There are 12 crystals that contain lithium to choose from, and the target is a product of resistivity and mean free path of 17.727 ×10⁻¹⁶ Ω m², within 0.400 ×10⁻¹⁶ Ω m². Each candidate gets its own PBE calculation in Quantum ESPRESSO 7.5. Earlier calculations already give the Fermi velocity of each candidate, as the table shows.

| candidate | structure | mean Fermi velocity (×10⁵ m/s) |
|---|---|---|
| Li2AgPb | F-43m | 9.842 |
| BaLi2 | P6/mmm | 4.393 |
| LiAg2Ge | Heusler | 9.864 |
| LiGa2 | fluorite | 11.606 |
| LiPd2Ge | Heusler | 7.002 |
| LiMg2Zn | Heusler | 10.905 |
| Li2AgSn | F-43m | 9.892 |
| LiHg | CsCl type | 11.624 |
| LiMg2Ga | Heusler | 6.864 |
| LiAl2Ir | Heusler | 7.659 |
| LiMg2Tl | Heusler | 7.633 |
| Li2InAg | F-43m | 10.228 |

For crystals that contain lithium, earlier calculations suggest that the product of resistivity and mean free path is mostly smaller when the Fermi velocity is higher. The choice of candidates follows that trend. The first candidate is Li2AgSn, and its product of resistivity and mean free path comes out as 12.294 ×10⁻¹⁶ Ω m². Below the target, then. Next in line is LiMg2Ga, chosen for its lower Fermi velocity of 6.864 ×10⁵ m/s, and it gives 18.704 ×10⁻¹⁶ Ω m². Joining the last two results with a straight line points to a Fermi velocity of roughly 7.326 ×10⁵ m/s. That makes LiMg2Tl, with 7.633 ×10⁵ m/s, the next choice. It returns 17.856 ×10⁻¹⁶ Ω m². This is the crystal the search was looking for, found after three runs.